The question here is at which share of Te replaced by S the volume per atom of ZnTe (zinc blende) reaches 26.13 Å³, within 0.40 Å³, and we answer it with PBE+U+D3(BJ) calculations in the unnamed code. Runs are only possible at the following settings: 0, 25, 50, 75 and 100 %.

The first run, at 50 %, gives 23.74 Å³.

Because the result is too low and the trend is not yet known, a second calculation follows at 25 %, with 25.97 Å³.

This lies within the tolerance of the target, so the search ends here, after two runs.